Suppose we need the Fermi velocity of CuIrMo2 (Pmm2) to be 4.147 ×10⁵ m/s, to within 0.005 ×10⁵ m/s. At which pressure does that happen? Calculations with LDA in SIESTA can tell us. Keep in mind that runs can only be done at the following settings: 0, 2, 4, 6 and 8 GPa.

Starting at 6 GPa, the result is 4.172 ×10⁵ m/s. That is too high. With only one run, we do not yet know which way to go, so a second run is made at 4 GPa. It gives 4.149 ×10⁵ m/s. At 4 GPa the result of 4.149 ×10⁵ m/s meets the target, and the search ends after two runs.